### Finding the biaxial strain in the (100) plane that gives ZrTiPb2O6 (I4mm) a chosen strain normal to the plane

At which biaxial strain in the (100) plane does the strain normal to the plane of ZrTiPb2O6 (I4mm) reach 0.67 %, within 0.10 %? Calculations with PBEsol in VASP answer the question. Calculations are available only at -2, -1, +1 and +2 %.

At -2 %, the first calculation gives 1.54 %.

The value found up to this point is too high. A crystal that is stretched in a plane usually gets thinner across it, so the search moves to -1 %, where the result is 0.74 %. Since the value is now within the tolerance, no further runs are needed. The search took two runs in all.